Among 16 crystals of four elements, a crystal with a Debye temperature of 187 K, within 20 K, is sought. Each Debye temperature comes from a PET-MAD-S 1.6 calculation in UPET, done one candidate after another. Each candidate's volume per atom, known from earlier calculations, is given in the following table.

```
candidate             volume per atom (Å³)
Mg7Te5SeS (Cm)                       30.74
TaNbRuC (P-6m2)                      13.83
Al5InSb5As (Pm)                      29.27
ZnGeSbP (Pmm2)                       24.00
B3SbAsP (P3m1)                       14.40
InSbS2O2 (Cmmm)                      17.39
TiAlMo2C2 (P6_3/mmc)                 12.21
Lu4AsPSe3 (P-6m2)                    25.67
NaLiBrCl (R3m)                       21.30
RbK3ZnP2 (R3m)                       35.18
Cu2AgAsSe4 (I-42m)                   22.81
TaNbW2As8 (Cm)                       17.71
NaYTeSe (R3m)                        28.44
Ru2Mo2P3C (P3m1)                     13.12
TaNb3As2P2 (Cm)                      16.72
Cd2Ge2As3P (C2)                      24.52
```

For crystals of four elements, earlier results indicate that the Debye temperature is mostly lower where the volume per atom is larger, which informs the choice of candidate. The search begins with Cu2AgAsSe4, which gives 209 K. Cd2Ge2As3P follows, as its volume per atom of 24.52 Å³ is larger and the last result was too high. The result is 272 K. The result for Cd2Ge2As3P moved away from the target, against the rule of thumb, so volume per atom is not all that counts. The search goes on. Since the result is too high, NaYTeSe is chosen for its larger volume per atom (28.44 Å³). It gives 238 K. Using a straight line through the last two results, the target volume per atom is about 34.32 Å³. Among the remaining candidates RbK3ZnP2 is closest, at 35.18 Å³, and yields 190 K. This is within the tolerance of the target, so this crystal is the one sought.